This example searches 11 crystals of three elements for an effective electron mass of 0.406 mₑ, within 0.050 mₑ. Using VASP with PBEsol, we calculate the candidates one by one. Earlier calculations already give the band gap of each candidate, as listed in the table below.

```
candidate  structure  band gap (eV)
Ca2HfO4       I4/mmm            3.4
Sn2As2O7      P2_1/c            2.1
Sr3GeSe         P3m1            0.4
ZnPb2Se3        P3m1            0.6
La2TeO6          R-3            3.7
Si7GeC8        F-43m            1.3
Lu2Hf2O7       Fd-3m            2.5
BeSO4            I-4            7.0
Zr2SnO6           C2            3.8
Na2Ta4O11       R-3c            3.5
MgMoO4      I4_1/amd            3.7
```

In earlier results for crystals of three elements, the band gap and the effective electron mass have mostly risen together, so that a larger band gap usually means a larger effective electron mass. We follow this pattern when choosing the next candidate.

1. The first candidate is Ca2HfO4, with an effective electron mass of 0.502 mₑ.
2. Too high. Lu2Hf2O7, with a smaller band gap of 2.5 eV, comes next. It yields 0.521 mₑ.
3. The rule of thumb does not hold for Lu2Hf2O7, whose result lies further from the target. Clearly more than the band gap counts here, and we continue. Since the value lies above the target, Sn2As2O7 is chosen for its smaller band gap of 2.1 eV. Its result is 1.172 mₑ.
4. The result for Sn2As2O7 moved away from the target, against the rule of thumb. So the band gap is not all that counts. The search continues. Since the value is too high, a smaller band gap is looked for. Sr3GeSe (0.4 eV) is chosen and gives 0.171 mₑ.
5. A linear estimate from the two most recent results suggests a band gap of roughly 0.8 eV. The closest candidate left is ZnPb2Se3, at 0.6 eV, which yields 0.431 mₑ.

Since the result lies within the tolerance of the target, this is the crystal we were searching for.